### Tuning the band gap of GeSnO4 (Pmn2_1) by strain along [100] under uniaxial stress

Goal: a band gap of 1.136 eV for GeSnO4 (Pmn2_1), within 0.005 eV, by choice of strain along [100] under uniaxial stress. The runs are done with LDA in VASP 6.6.1. The choice of settings is limited to 0, +0.5, +1 and +1.5 %.

The first run, at +0.5 %, gives 1.105 eV. This is too low, and one run does not show which way to go. A second run at 0 % gives 1.138 eV. This falls within the tolerance. The search is complete after two runs. The exact value 1.136 eV would lie at about +0.030 %, interpolating between the runs.